**The pressure at which TiNbC2 (P4/mmm) attains a prescribed lattice parameter a**

The lattice parameter a of TiNbC2 (P4/mmm) is to be brought to 3.113 Å, within 0.001 Å, by choosing the pressure. Calculations use PBE in VASP 6.6.1. Only the settings 0, 1.5, 3 and 4.5 GPa are available for calculation.

Starting at 0 GPa, the result is 3.124 Å. The search has so far given a value that is too high. We used the fact that pressure usually shortens the lattice parameters to choose the next setting. That setting is 3 GPa. The result is 3.113 Å. This result matches the target of 3.113 Å within the tolerance. The search ends here, after two runs.